Task: find the thickness of a film with (11-20) faces that brings the minimum direct gap of InF3 (R-3c) to 2.906 eV. The result may deviate by 0.030 eV. We compute with PBEsol in VASP. We can run the calculation at 5.4, 8.1, 10.8 and 13.5 Å, and at no other setting.

The first run is at 13.5 Å. It gives 2.801 eV.

An extreme setting was tried first. The value there is too low. Only one direction is left open. Setting 10.8 Å is run next. It yields 2.920 eV. The target of 2.906 eV is met within the tolerance. The search stops here.